## Screening crystals of space group Pmn2_1 to match a target band gap

Which of 14 crystals of space group Pmn2_1 had a band gap of 0.858 eV, within 0.100 eV? To find out, we calculated the band gap of one candidate at a time, using HSE06@PBE in GPAW. The structures used here came from an earlier relaxation with PBE.

The table below lists the mean atomic mass of each candidate, which was already known before the search.

| candidate | mean atomic mass (u) |
|---|---|
| Cs2InAuI6 | 133.90 |
| HfWO5 | 63.19 |
| Al2PCl | 30.10 |
| SrCaH4 | 21.96 |
| HgSO4 | 49.44 |
| TaNbO5 | 50.55 |
| ZrGeO4 | 37.98 |
| HfMoO5 | 50.63 |
| In2PCl | 74.02 |
| Cs2InAuBr6 | 105.70 |
| OsTeSe | 132.27 |
| OsSbP | 114.32 |
| Cs2InAuCl6 | 79.03 |
| Li3PO4 | 14.47 |

We used a trend seen in earlier results for crystals of space group Pmn2_1: those with a higher mean atomic mass mostly had a smaller band gap. This guided which candidate we picked.

The first candidate was TaNbO5, and its band gap came out as 4.072 eV. The result was above the target. We therefore picked OsSbP, with a higher mean atomic mass of 114.32 u, and got 0.801 eV. With 0.801 eV, OsSbP reached the target, so we stopped after two runs.